The question for Re (hcp) is at which share of Re replaced by Ru its density reaches 14.034 g/cm³, within 0.400 g/cm³. We are answering it with PBE calculations in GPAW 26.7.0. Runs are only possible at 0, 16.7, 66.7, 83.3 and 100 %.

Starting from 16.7 %, we get 19.421 g/cm³.

That is too high, and one run doesn't tell us which way to go, so we tried 83.3 % next. It gives 13.774 g/cm³.

We are now within the tolerance of the target, so no further runs are needed. In total the search took two runs.